Here 12 crystals of three elements are checked one at a time for a maximum zone-centre phonon frequency without LO shift of 734.81 cm⁻¹, to within 20.00 cm⁻¹, using PBE in VASP 6.6.1. Earlier calculations give the volume per atom for each candidate:

```
candidate,structure,volume per atom (Å³)
Cd3Br4F2,I4/mmm,31.6
HfNbO4,Cmmm,12.4
HfTi2N3,I4/mmm,10.4
Mg2TeS,P3m1,28.3
TaAlO4,R-3m,9.7
NaAgO,I4/mmm,17.9
Y2SeO2,P-3m1,17.5
Na2InSn,P6_3/mmc,29.8
Al7BN8,Pm,10.0
GeSnO4,Pnc2,11.0
Ga2BiAs,P-4m2,28.4
V6NiCu,Pm-3,12.9
```

Earlier results for crystals of three elements show that those with a larger volume per atom mostly have a lower maximum zone-centre phonon frequency without LO shift. We use this to choose the next candidate. For NaAgO, the first candidate, the calculation gives 481.64 cm⁻¹. The value falls short, so we pick Al7BN8, with a smaller volume per atom of 10.0 Å³. Its result is 937.19 cm⁻¹. Drawing a straight line through the last two results, the target should lie near a volume per atom of 13.5 Å³. The closest remaining candidate is V6NiCu (12.9 Å³), which gave 319.70 cm⁻¹. By a linear estimate, the target needs a volume per atom of about 11.0 Å³. Among the remaining crystals, GeSnO4 is closest at 11.0 Å³. Its result is 716.73 cm⁻¹. This is the one. No further candidates are needed.